Which of these 11 crystals that contain magnesium has an elastic constant C44 of 13.41 GPa, within 3.00 GPa? I answered this with PET-MAD-S 1.6 calculations in UPET 0.3.1, one candidate after another. The volume per atom of each candidate is known from earlier calculations:

\begin{tabular}{lrr}
\hline
candidate & structure & volume per atom (Å³) \\
\hline
Mg3Pb5SeS7 & R3m & 23.533 \\
Mg2Ge & antifluorite & 21.510 \\
MgSiN2 & P3m1 & 10.797 \\
Mg4SnN4 & P-43m & 12.995 \\
Sr2MgWO6 & Fm-3m & 12.371 \\
MgPb3Se4 & R-3m & 27.205 \\
MgZn2BeS4 & R3m & 19.021 \\
Mg2Cd2Te3Se & R3m & 32.710 \\
MgCd3 & Cu3Au type & 21.135 \\
Mg4TiN4 & P-43m & 12.346 \\
La2MgTlAg4 & P4/mmm & 23.772 \\
\hline
\end{tabular}

Earlier results for crystals that contain magnesium show that those with a larger volume per atom mostly have a lower elastic constant C44. I use this to guide the choice. The first candidate is Mg4SnN4, and its elastic constant C44 comes out as 90.14 GPa. That is too high, so I take a crystal with a larger volume per atom: MgPb3Se4, with 27.205 Å³. It gives 35.47 GPa. To bring the value down I go to a larger volume per atom: Mg2Cd2Te3Se at 32.710 Å³ gives 11.38 GPa. That matches the target of 13.41 GPa, so the search ends here after three runs.